Target: a band gap of 0.44 eV for Sc2Ge2Te5 (P-3m1), within 0.02 eV. The setting varied is strain along [1-100] under uniaxial stress, and each run uses rVV10 in VASP. Structures come from an earlier relaxation with rev-vdW-DF2. The available settings are limited to -4.5, -3, -1.5 and 0 %.

Starting at 0 % gives 0.66 eV. The search began at one end of the range, where the value came out too high. Moving to the only side left, −1.5 % gives 0.55 eV.

By a linear estimate the target lies at about −3.0 %. The nearest setting is −3 %, and it returns 0.44 eV. That meets the target of 0.44 eV within the tolerance, and the search stops after three runs.